## Crystals of two elements selected by their elastic constant C33

We ask which of 13 crystals of two elements has an elastic constant C33 of 172.66 GPa, within 10.00 GPa. The elastic constant C33 is calculated with CHGNet 0.3.0 in the chgnet package, one candidate at a time.

Each candidate's volume per atom is known from earlier calculations. These values are shown below.

<table>
<tr><th>candidate</th><th>volume per atom (Å³)</th></tr>
<tr><td>CdAg (WC type)</td><td>19.65</td></tr>
<tr><td>CO2 (P4_12_12)</td><td>7.81</td></tr>
<tr><td>In2O3 (R-3c)</td><td>13.26</td></tr>
<tr><td>NbPb2 (P6_222)</td><td>23.98</td></tr>
<tr><td>Lu2O3 (P-3m1)</td><td>12.71</td></tr>
<tr><td>TaAu (P4/mmm)</td><td>17.70</td></tr>
<tr><td>Al2O3 (R-3)</td><td>9.21</td></tr>
<tr><td>Na3Sb (P6_3/mmc)</td><td>30.37</td></tr>
<tr><td>AlAs (wurtzite)</td><td>23.55</td></tr>
<tr><td>WC (WC type)</td><td>10.62</td></tr>
<tr><td>RhRu2 (CdI2 type)</td><td>14.09</td></tr>
<tr><td>CaPd5 (P6/mmm)</td><td>18.64</td></tr>
<tr><td>Si2Ge (P3m1)</td><td>21.46</td></tr>
</table>

Among crystals of two elements, a larger volume per atom has mostly gone together with a lower elastic constant C33 in earlier results, and the search makes use of this.

Starting with Si2Ge, we obtain an elastic constant C33 of 91.03 GPa. Since the value is too low, we move to a crystal with a smaller volume per atom, namely TaAu at 17.70 Å³. Its result is 194.65 GPa. A straight line through the last two results puts the target at a volume per atom of about 18.50 Å³. Among the remaining candidates, CaPd5 comes nearest, at 18.64 Å³, and it gives 170.46 GPa. The search thus ends with this crystal, which matches the target of 172.66 GPa within the tolerance. In total it took three runs.